# Finding the thickness of a film with (10-10) faces at which CdS (wurtzite) reaches a chosen band gap

The task is to find the thickness of a film with (10-10) faces at which CdS (wurtzite) has a band gap of 1.601 eV, to within 0.030 eV, using calculations with PBEsol in the unnamed code. The calculations in this exercise can only be run at the following settings: 3.6, 7.1, 10.7 and 14.3 Å.

Our first run is at 14.3 Å, and it comes out at 1.340 eV.

Run one took an extreme setting and fell short. Settings on one side are all that is left. Trying 7.1 Å gives 1.590 eV.

This result is within the tolerance, which completes the search.